You wanted to know at which biaxial strain in the (001) plane VPtTe4 (P2/m) has a density of 8.678 g/cm³, to within 0.020 g/cm³. I ran PBE+D3(BJ) in GPAW 26.7.0 at several settings to find out. Only -2, -1, 0, +1 and +2 % are available as settings for these runs.

First I tried 0 % and got 8.524 g/cm³. With the current value too low, and given that stretching a crystal usually lowers its density, the sensible next step was -1 %. It produced 8.603 g/cm³. Drawing a straight line through the last two results puts the target near -1.9 %, so I went to the closest setting, -2 %, and got 8.684 g/cm³. With that, the target of 8.678 g/cm³ is met within the tolerance, and the search is done.